At which biaxial strain in the (001) plane does the volume per atom of Pb6Te2SeS3 (P2/m) come to 29.951 Å³, within 0.060 Å³? Calculations with PET-OMat-S in UPET 0.3.1 answer this. Calculations can be carried out for -1.5, 0, +1.5 and +3 % only, and at no other setting.

Run 1 at 0 %: 30.341 Å³.

Status: too high. Because stretching a crystal usually gives it more volume, the search moves to -1.5 %, which yields 29.958 Å³.

The target of 29.951 Å³ is met within tolerance, and the search stops here.